The goal is a volume per atom of 18.3 Å³ for TaMoS4 (P-6m2), within 0.1 Å³. We change the biaxial strain in the (0001) plane and calculate the volume per atom with PBE+D3(BJ), using VASP. Only the settings -2, -1, 0, +1 and +2 % can be used for the runs.

First we calculate at +2 %. This gives 18.7 Å³. With +1 % we get 18.3 Å³. We chose this setting because the last value was too high and stretching a crystal usually gives it more volume. We are close enough to 18.3 Å³ now, so we stop. In total we made two runs.